For CrMoC2 (R-3m), which biaxial strain in the (0001) plane gives a strain normal to the plane of -0.9 %, to within 0.2 %? Calculations with PBE, run in VASP 6.6.1, will tell us. Calculations can only be run at the following settings: -2, -1, +1 and +2 %.

We start at -2 %, which gives 2.1 %.

The value so far is too high. Since a crystal that is stretched in a plane usually gets thinner across it, the next setting should be -1 %, which gives 1.0 %.

A linear estimate from the last two runs puts the target at about +0.7 %. The nearest setting we can use is +1 %, giving -1.0 %.

That is within the tolerance, so the search finishes after three runs.

The following table gathers the runs described above, listed in the order they were done.

\begin{tabular}{lr}
\hline
strain (\%) & normal strain (\%) \\
\hline
-2 & 2.1 \\
-1 & 1.0 \\
1 & -1.0 \\
\hline
\end{tabular}